**Search for the biaxial strain in the (0001) plane at which AlGaCu2O4 (P-3m1) reaches a target band gap**

Runs with PBEsol in GPAW 26.7.0 determine at which biaxial strain in the (0001) plane the band gap of AlGaCu2O4 (P-3m1) comes to 1.16 eV, within 0.01 eV. Calculations can be run at 0, +1, +2 and +3 % only.

A first run at 0 % yields 1.23 eV.

Run one, at the limit of the range, gave too high a value, which leaves the settings on one side. Of these, +2 % is next and yields 1.16 eV.

This is within the tolerance. The search is complete after two runs.